We search 8 crystals that contain aluminium for a crystal whose phonon-limited resistivity at 300 K is 7 μΩ cm to within 1 μΩ cm. Each candidate is calculated separately with r2SCAN, using the unnamed plane-wave code. Earlier calculations provide the Drude plasma energy of all candidates, listed here.

```
candidate  structure  Drude plasma energy (eV)
Li2TiAl      Heusler                      3.51
AlAg2           Cmcm                      7.55
Al3CoNiRu       P3m1                      4.19
AlGaRu2      Heusler                      7.27
TiAlMo2       P4/mmm                      4.54
Al2CuRh      Heusler                      7.48
Al2RhRu      Heusler                      6.48
AlCu2           Cmcm                      7.84
```

Among crystals that contain aluminium, a higher Drude plasma energy has mostly gone with a lower phonon-limited resistivity at 300 K in earlier results. This guides which candidate to try next.

1. The first candidate is Al2CuRh, and its phonon-limited resistivity at 300 K comes out as 11 μΩ cm.
2. Since the result is above the target, the next candidate should have a higher Drude plasma energy. We choose AlCu2 (7.84 eV), which gives 5 μΩ cm.
3. From a straight line through the two most recent results, the target corresponds to a Drude plasma energy of about 7.72 eV. The closest remaining crystal is AlAg2 (7.55 eV), with a result of 7 μΩ cm.

The target is met by AlAg2, at 7 μΩ cm.